The mean nearest-neighbour distance of crystals that contain nitrogen and a search for a target value

There are 12 crystals that contain nitrogen to choose from. The aim is a mean nearest-neighbour distance of 1.95 Å, within 0.01 Å. Candidates are calculated one after the other with r2SCAN in VASP. The table below lists the mean atomic mass of each candidate. These values are already known.

<table>
<tr><th>candidate</th><th>structure</th><th>mean atomic mass (u)</th></tr>
<tr><td>Al6SbN5</td><td>Cm</td><td>29.5</td></tr>
<tr><td>ScAl2Ga2InN6</td><td>Cm</td><td>36.4</td></tr>
<tr><td>Mg2TaN3</td><td>C2/m</td><td>45.3</td></tr>
<tr><td>Ta2WN3</td><td>P-6m2</td><td>98.0</td></tr>
<tr><td>YSc6InN8</td><td>C2/m</td><td>36.6</td></tr>
<tr><td>Au3N</td><td>ReO3 type</td><td>151.2</td></tr>
<tr><td>B3P2N</td><td>Cmc2_1</td><td>18.1</td></tr>
<tr><td>TaVCN</td><td>P3m1</td><td>64.5</td></tr>
<tr><td>HfTiNb2N4</td><td>P2/m</td><td>58.5</td></tr>
<tr><td>Ti3Nb2VN6</td><td>Amm2</td><td>38.7</td></tr>
<tr><td>CrMoCN</td><td>P-6m2</td><td>43.5</td></tr>
<tr><td>Y2Al3BN6</td><td>Cm</td><td>29.5</td></tr>
</table>

Earlier results for crystals that contain nitrogen help here. In them, mean atomic mass and mean nearest-neighbour distance mostly increase together. The choice of candidate follows from this.

The first crystal tried is Y2Al3BN6. The result is 1.84 Å. This is below the target. A higher mean atomic mass should help. HfTiNb2N4 has a mean atomic mass of 58.5 u, and its result is 2.17 Å. A linear estimate suggests a mean atomic mass of about 39.2 u. No remaining candidate is closer to this than Ti3Nb2VN6, at 38.7 u. The calculation gives 2.12 Å. Since the result is too high, the next candidate has a lower mean atomic mass. It is ScAl2Ga2InN6, whose mean atomic mass is 36.4 u. The calculation gives 1.94 Å. With 1.94 Å, ScAl2Ga2InN6 lies within the tolerance. The search ends after four runs.